The question is at which biaxial strain in the (001) plane the density of RuSi (CsCl type) reaches 8.88 g/cm³, within 0.02 g/cm³. Calculations with AM05 in SIESTA answer it. Runs are available only at the following settings: -1.6, -0.8, 0, +0.8 and +1.6 %.

The first run, at 0 %, gives 8.70 g/cm³. The value so far is too low. It is known that stretching a crystal usually lowers its density. The next setting is chosen on the side this points to. That setting is −1.6 %. It gives 8.89 g/cm³. The tolerance is met. The search is complete after two runs. A value of exactly 8.88 g/cm³ is expected near −1.516 %, by interpolation between the runs.